**Finding the pressure at which Sc2AlInN4 (Imma) reaches a target density**

Using VASP with PBEsol, we search for the pressure that gives Sc2AlInN4 (Imma) a density of 5.685 g/cm³, accepting any result within 0.010 g/cm³ of this value. Only the settings 0, 3, 6 and 9 GPa are admissible in the runs, which means that the search proceeds over these values alone.

The first run, at 3 GPa, gives 5.546 g/cm³. As the current result is too low and pressure raises the density, the search continues on the side this indicates, with 6 GPa. That run gives 5.619 g/cm³.

The linear estimate from the last two runs places the target at roughly 8.7 GPa, so the next run is made at 9 GPa, the nearest setting available. It gives 5.689 g/cm³. The result therefore agrees with the target of 5.685 g/cm³ within the tolerance, and no further runs are needed.